Effect of strain along [001] under uniaxial stress on the density of MoP2 (C2/m)

Sought here is the strain along [001] under uniaxial stress at which MoP2 (C2/m) attains a density of 6.230 g/cm³, within 0.006 g/cm³, as calculated with LDA in CP2K. Runs are restricted to -2.4, -1.2, 0, +1.2 and +2.4 %, and no intermediate settings can be computed.

With the first setting, 0 %, the value is 6.168 g/cm³.

Because stretching a crystal usually lowers its density, a value that is too low calls for a move toward -2.4 %. The run there gives 6.227 g/cm³.

That is close enough to 6.230 g/cm³, so the search stops after two runs.